Calculations with PBEsol in GPAW determine which share of Zr replaced by Hf brings the density of ZrPtGe (half-Heusler) to 11.329 g/cm³, within 0.100 g/cm³. The settings at which a run can be performed are 0, 25, 50, 75 and 100 %, and no intermediate values are available.

The first run, at 75 %, gives 12.329 g/cm³. Since the value is too high and its dependence on the setting is not yet known, a second run is made at 25 %. It gives 11.012 g/cm³. The results at 25 % and 75 % bracket the target. The next run, at 50 %, gives 11.669 g/cm³. No available setting meets the target. The neighbouring settings 25 % and 50 % give results on either side of 11.329 g/cm³, both outside the tolerance. Closest is 25 %, with 11.012 g/cm³. Linear interpolation between the two places the target at about 37 %.

The table that follows summarizes every run, in the order in which it was made.

| share replaced (%) | density (g/cm³) |
|---|---|
| 75 | 12.329 |
| 25 | 11.012 |
| 50 | 11.669 |